**Search for a given mean nearest-neighbour distance in crystals of space group Amm2 that contain phosphorus**

The search covers 11 crystals of space group Amm2 that contain phosphorus for a mean nearest-neighbour distance of 3.4411 Å, within 0.0100 Å. Each candidate is run separately with PBE in GPAW.

Each candidate's mean atomic mass is known beforehand and listed below.

```
candidate	mean atomic mass (u)
La2Be3As3P	62
Mn3CoNi2P3	48
In4As3P	89
AlIn3SbP3	73
Hf3CoNi2P3	89
La2Be3As2P2	57
Ba8Bi2AsP	135
Au4GePbP4	119
Ga4As3P	67
Al4BiP3	51
Ta2Au2P3Cl3	96
```

Among crystals of space group Amm2 that contain phosphorus, those whose mean atomic mass is higher have mostly shown a larger mean nearest-neighbour distance in earlier results. The search uses this as a guide.

The first candidate, In4As3P, gives 2.6279 Å.

To go up, the next choice is Ba8Bi2AsP, whose mean atomic mass of 135 u is higher. It gives 3.4437 Å.

That matches the target of 3.4411 Å, so this is the crystal sought, found after two runs.